Take ZrIr3 (Cu3Au type). We change its biaxial strain in the (001) plane until the mean nearest-neighbour distance is 2.8214 Å, within 0.0002 Å. The calculations are MACE-MPA-0, done in MACE. Nothing between the listed points is computed. The available settings are -0.5, 0, +0.5 and +1 %.

The first run is at +1 %. It gives 2.8224 Å. The value came out too high. What we know is that stretching a crystal usually moves its atoms apart. So +0.5 % is the sensible next step. It gives 2.8219 Å. From a straight line through the last two runs, the target sits at roughly 0.00 %. Running at 0 %, the closest option, gives 2.8213 Å. This is close enough to 2.8214 Å. We are done, after three runs.